Target: a density of states near the Fermi level of 0.239 states/eV per atom for LuAuSi (P-6m2), within 0.005 states/eV per atom. Setting varied: strain along [0001] under uniaxial stress. Method: r2SCAN in VASP 6.6.1. Values are available at 0, +0.75, +1.5 and +2.25 %. Other settings have no entries.

First run: at 0 %, 0.215 states/eV per atom. The first run used a setting at one end of the range. Its result was too low. Only settings on one side are left. The next run uses +0.75 % and gives 0.239 states/eV per atom. This matches the target of 0.239 states/eV per atom within the tolerance. The search stops after two runs.